We seek, among 16 crystals of space group C2/c, a crystal with a band gap of 3.78 eV. A deviation of 0.20 eV is accepted. Each candidate is calculated separately with LDA, using Quantum ESPRESSO 7.5.

For each candidate, the formation energy has already been calculated. We collect these values here.

```
candidate  formation energy (eV/atom)
MgSiO3                          −3.19
Li2TaNbO6                       −2.91
Hf3SnO8                         −3.45
BaSe2                           −1.41
Mo2F5                           −1.91
Li2CuO2                         −1.47
PdAs2                           −0.27
CoRu2                            0.06
YNbO4                           −3.57
Cr2F5                           −2.50
IrRu2                           −0.05
NbAlO4                          −3.18
NiAs2                           −0.15
RhRu2                            0.00
W2F5                            −1.63
LaNbO4                          −3.51
```

Earlier results for crystals of space group C2/c show a pattern. Those with a higher formation energy mostly have a smaller band gap. This guides the choice of candidates.

We begin with IrRu2. The result is 0.00 eV. The result lies below the target. We therefore turn to a crystal with a lower formation energy: Li2TaNbO6, at −2.91 eV/atom. Its value is 3.67 eV. The search is complete after two runs. This is the crystal sought.